This entry searches 13 crystals of space group P6_3/mmc for a maximum zone-centre phonon frequency without LO shift of 195.61 cm⁻¹ within 20.00 cm⁻¹. Each candidate is calculated in turn with PBEsol in SIESTA.

Earlier calculations provide the bulk modulus for all candidates, as shown here.

```
candidate  bulk modulus (GPa)
Si                      91.30
Sn                      42.01
CdWN2                  212.93
Ag                     114.93
ScN                    170.34
ZnWN2                  308.95
GaBiO3                 151.06
Na3P                    26.80
LiTaO2                 171.48
LuAuO2                 131.98
Hf2SN2                 184.14
Au                     172.40
Al                      80.93
```

Earlier results for crystals of space group P6_3/mmc show that those with a higher bulk modulus mostly have a higher maximum zone-centre phonon frequency without LO shift. This trend guides the choice of candidates, and it applies only to crystals of space group P6_3/mmc. First candidate: ScN, giving 506.43 cm⁻¹. This is too high, so a crystal with a lower bulk modulus is next: Al, with 80.93 GPa. It gives 327.28 cm⁻¹. Too high: the search moves to a lower bulk modulus, choosing Sn (42.01 GPa). The result is 194.15 cm⁻¹. With this result the crystal meets the target of 195.61 cm⁻¹, after three runs in all.